Here we search for the pressure that brings the change in volume per atom of Ni2CuSn (F-43m) to −2.98 %, to within 0.20 %. Each trial is a calculation with r2SCAN in VASP 6.6.1. Only 1.5, 3, 4.5 and 6 GPa are available as settings for the runs, and any answer must be chosen from among them.

To get started, we calculate at 6 GPa and obtain −3.29 %. Since the first run sat at the edge of the available settings and its value was too low, all remaining candidates lie on one side. Of these, 3 GPa comes next, and it gives −1.73 %. One of the runs at 3 GPa and 6 GPa is above the target and the other below, so we choose 4.5 GPa in between. The result is −2.53 %. Since 4.5 GPa and 6 GPa are neighbours and the target −2.98 % lies between their results, there is nothing left to try, and neither result is close enough. The best we can offer is 6 GPa, with −3.29 %. A straight line through the two results reaches the target at roughly 5.4 GPa.

The table below lists every run described above, in the order in which we carried them out.

| pressure (GPa) | change in volume (%) |
|---|---|
| 6 | −3.29 |
| 3 | −1.73 |
| 4.5 | −2.53 |